We sought the biaxial strain in the (001) plane at which the band gap of HfO2 (P2_1/c) reaches 5.676 eV, within 0.010 eV, using mBJ calculations in VASP 6.6.1. The crystal structures used in these calculations had previously been relaxed at the PBE level. Runs can be carried out only at -2, -1, 0, +1 and +2 %, with no intermediate settings.

The search starts at 0 % with a result of 5.611 eV. With the value below the target and only one point available, we added a run at +2 %, which yields 5.506 eV.

According to a linear estimate from the last two runs, the target is reached at about -1.2 %. At -1 %, the closest available setting, we find 5.680 eV. Since this is within the tolerance, the search is complete after three runs.